At which pressure does the minimum direct gap of In4Se3S (R3m) come to 0.889 eV, within 0.010 eV? I settle this with r2SCAN+D3(BJ) calculations in VASP. Before these calculations, I had relaxed the crystal structures with PBE+D3(BJ). I can run the calculations only at the following settings: 0, 1, 2 and 4 GPa.

My first calculation is at 2 GPa, with a result of 0.727 eV. The result falls short of the target. To see which way to move, I make a second run at 0 GPa, which gives 0.621 eV.

A straight line through the last two runs reaches the target at about 5.1 GPa. The nearest available setting is 4 GPa, which gives 0.885 eV. That meets the target of 0.889 eV within the tolerance, and the search ends after three runs.